This section determines the biaxial strain in the (001) plane that brings the density of states near the Fermi level of HfCo2Si2 (I4/mmm) to 0.45 states/eV per atom, to within 0.01 states/eV per atom, using PBEsol as implemented in SIESTA 5.4.2. Calculations are available only at the settings -2.4, -1.2, 0, +1.2 and +2.4 %.

A first calculation at 0 % gives a value of 0.51 states/eV per atom. The first result exceeds the target. To learn which way the value changes, a second run is made at +1.2 %, and it yields 0.57 states/eV per atom. A straight line fitted to the previous two runs crosses the target at about -1.2 %. The next calculation uses the closest available setting, -1.2 %, and yields 0.46 states/eV per atom. That result is within the tolerance, and the search is complete after three runs.